# Finding the strain along [100] under uniaxial stress that gives Mg2SiGeN4 (Pc) a chosen density

We want the strain along [100] under uniaxial stress at which Mg2SiGeN4 (Pc) has a density of 3.78 g/cm³, within 0.01 g/cm³. To find it, runs are made with PET-OMAD-S in UPET 0.3.1. A run may be requested at -2, -1, 0, +1 and +2 %, but not at any other setting.

A first calculation at -2 % yields 3.84 g/cm³.

The current value is too high. It is known that stretching a crystal usually lowers its density, so the appropriate next step is 0 %, for which the value is 3.80 g/cm³.

The last two points, joined by a straight line, reach the target at about +1.0 %. The closest available setting, +1 %, gives 3.78 g/cm³.

The result falls within the tolerance, so no further runs are needed. In all, three runs were made.